Y2Sc2InN5 (I4mm): biaxial strain in the (001) plane required for a specified strain normal to the plane

This search looks for the biaxial strain in the (001) plane that brings the strain normal to the plane of Y2Sc2InN5 (I4mm) to 1.974 %, to within 0.200 %, using PBEsol calculations in VASP. Only the settings -2, -1, +1 and +2 % are supported for runs.

At -1 %, the first run yields 0.933 %. The result is too low, and because a crystal that is stretched in a plane usually gets thinner across it, the search moves to -2 %. This run gives 2.092 %. The result matches the target 1.974 % within the tolerance, so no further runs are needed. By interpolation, the setting for exactly 1.974 % is about -1.90 %.